This search looks for the biaxial strain in the (001) plane that brings the density of Si3Ge (Cm) to 3.30 g/cm³. A deviation of up to 0.01 g/cm³ is accepted. All runs use PET-OMAD-S in UPET. The set of possible settings was limited to -3, -2, -1 and 0 %.

At 0 %, the calculation yields 3.16 g/cm³. The result so far is too low. It is known that stretching a crystal usually lowers its density. The next run therefore uses -1 %. It gives 3.21 g/cm³. A linear estimate from the last two points puts the target near -2.8 %. We run at -3 %, the closest setting available. The result is 3.30 g/cm³. This is close enough to the target value of 3.30 g/cm³. The search therefore ends.